# Strain normal to the plane of AsF5 (I4/m) as a function of biaxial strain in the (001) plane

For AsF5 (I4/m), which biaxial strain in the (001) plane gives a strain normal to the plane of -0.047 %, within 0.006 %? Each run is a PBE+D3(BJ) calculation in the unnamed plane-wave code. Only the following settings are available: -1.6, -0.8, +0.8 and +1.6 %.

At +0.8 %, the first run gives -0.036 %.

Because a crystal that is stretched in a plane usually gets thinner across it and the current value is too high, the next setting to try is +1.6 %. This yields -0.064 %.

The target of -0.047 % sits between two neighbouring settings, +0.8 % and +1.6 %. Neither result is within the tolerance. The best available choice is +0.8 %, which gives -0.036 %. A linear estimate places the target at about +1.11 %.